Candidate search for a given Debye temperature among crystals that contain phosphorus

Search among 15 crystals that contain phosphorus for a Debye temperature of 653 K, within 20 K. Method: PET-MAD-S 1.6 in UPET, one candidate per run.

Candidates and their known mean atomic mass:

| candidate | mean atomic mass (u) |
|---|---|
| Sr2PBr (R-3m) | 72 |
| AlIn4As4P (R3m) | 82 |
| BaIn2P2 (P6_3/mmc) | 86 |
| B4As2PN (R3m) | 30 |
| Al6PN5 (P3m1) | 22 |
| Cd2Ge2AsP3 (C2) | 67 |
| Cd2Sn2Sb3P (C2) | 107 |
| AlGa2Sb2P (P3m1) | 73 |
| Al3GaIn2P6 (Cm) | 47 |
| AlGa2P2N (Cm) | 40 |
| Mg3P2 (P-3m1) | 27 |
| AlInSbP (Pm) | 74 |
| Al6InAs6P (Imm2) | 54 |
| BeCdSn2P4 (I-4) | 60 |
| Al2GaAs2P (P1) | 51 |

For crystals that contain phosphorus, earlier results indicate that Debye temperatures mostly fall as mean atomic masses rise. Candidates are chosen accordingly.

1. Sr2PBr is calculated first: 242 K.
2. That is too low. Next comes a crystal with a lower mean atomic mass: Al6PN5, at 22 u. It gives 788 K.
3. The last two results, joined by a straight line, place the target near a mean atomic mass of 34 u. B4As2PN, with 30 u, is closest of those left. Result: 651 K.

This is the crystal that was sought. The search ends.